Which of 12 crystals that contain zirconium reaches a formation energy of -2.886 eV/atom, within 0.100 eV/atom? To answer this, I computed the formation energy of one candidate at a time with PBE in CP2K.

The candidates and their known mean atomic masses are shown in the table below.

| candidate | mean atomic mass (u) |
|---|---|
| ZrHf2GeO8 (Pmm2) | 54.1 |
| Sr2Zr2Te3O3 (Pmmm) | 78.8 |
| ZrTiSi2 (Pmn2_1) | 48.8 |
| ZrRuPb2O6 (Pmm2) | 70.3 |
| ZrHfGe2O8 (I-4m2) | 45.2 |
| ZrSiO4 (P-42_1m) | 30.6 |
| ZrTaSi4 (F222) | 64.1 |
| ZrTa (P-3m1) | 136.1 |
| ZrHf2O6 (P-3m1) | 60.5 |
| Sr2ZrTiO6 (Amm2) | 41.0 |
| CaZrO3 (P4mm) | 35.9 |
| Zr3HfCN3 (R3m) | 63.3 |

The choice of candidates was guided by earlier results for crystals that contain zirconium, in which a higher mean atomic mass was mostly accompanied by a higher formation energy.

My first calculation was for Sr2Zr2Te3O3, giving -1.732 eV/atom. With the result too high, I selected ZrHf2GeO8, which has a lower mean atomic mass of 54.1 u. It yielded -2.896 eV/atom. This matches the target of -2.886 eV/atom within the tolerance, so the search ended here after two runs.